This section describes how I searched 12 crystals of space group Cm that contain phosphorus for a volume per atom of 24.8 Å³ (within 0.3 Å³), computing the volume per atom for each candidate in turn with LDA in SIESTA 5.4.2.

The mean atomic mass of each candidate is already known and is listed in the following table.

```
candidate      mean atomic mass (u)
AlGa5As2P4                    54.11
Ga5As3P2                      63.53
GaSb2AsP2                     75.02
Al3GaIn2P6                    47.18
AlIn5As2P4                    72.90
Ti2Tl2AsPSe10                 87.51
AlSb2AsP2                     67.90
HfGeSn2P4                     76.55
BSb2AsP2                      65.20
Al2In4Sb3P3                   80.95
In4B3P7                       50.61
AlGa3P2N2                     40.76
```

Among crystals of space group Cm that contain phosphorus, a higher mean atomic mass has mostly gone with a larger volume per atom in earlier results, and I chose candidates accordingly. The first candidate is AlGa3P2N2, whose volume per atom comes out as 15.0 Å³. To raise the result, I turned to Al2In4Sb3P3, which has a higher mean atomic mass of 80.95 u. Its result is 27.5 Å³. A straight line through the last two results puts the target at a mean atomic mass of about 72.27 u. Of the remaining candidates, AlIn5As2P4 comes nearest (72.90 u), and it gives 24.9 Å³. With this result, the crystal meets the target value 24.8 Å³, and no further candidates were needed.